**A search for a given energy above the bulk among sheets that contain antimony**

The goal is an energy above the bulk of 0.584 J/m², within 0.009 J/m². There are 13 sheets that contain antimony to choose from, and each is calculated with PET-OMAD-S+D3(BJ) in UPET only when needed.

Before starting, look at the layer spacing of the candidates, which earlier calculations provide:

\begin{tabular}{lrr}
\hline
candidate & form & layer spacing (Å) \\
\hline
Sb2TeSe2 & 2 layers & 9.43 \\
BiSbSe3 & 2 layers & 9.28 \\
Sb2S3 & 2 layers & 8.88 \\
BiSbTeSe2 & 3 layers & 9.37 \\
BiSb5Te9 & 2 layers & 9.79 \\
BiSbTe3 & 2 layers & 9.86 \\
Sb4Te3S3 & 2 layers & 9.51 \\
Bi2Sb2Te2SeS3 & 2 layers & 9.26 \\
BiSbS3 & 2 layers & 8.91 \\
ScSbTeSe2 & 2 layers & 9.46 \\
Bi3SbTe6 & 2 layers & 9.88 \\
BiSb5Te6Se3 & 2 layers & 9.62 \\
Sb4SeS5 & 2 layers & 8.95 \\
\hline
\end{tabular}

Earlier results for sheets that contain antimony show that those with a larger layer spacing mostly have a higher energy above the bulk, and this guides the choice. The search begins with BiSbTe3, whose energy above the bulk is 0.767 J/m². Since the result is too high, we pick a crystal with a smaller layer spacing, namely BiSbSe3 (9.28 Å), and get 0.678 J/m². Too high. A smaller layer spacing is needed, so Sb4SeS5 (8.95 Å) is next, giving 0.600 J/m². A straight line through the last two results puts the target at a layer spacing of about 8.88 Å. Among the candidates left, Sb2S3 comes nearest (8.88 Å), and it gives 0.587 J/m². Here the search ends, since this is the crystal we wanted.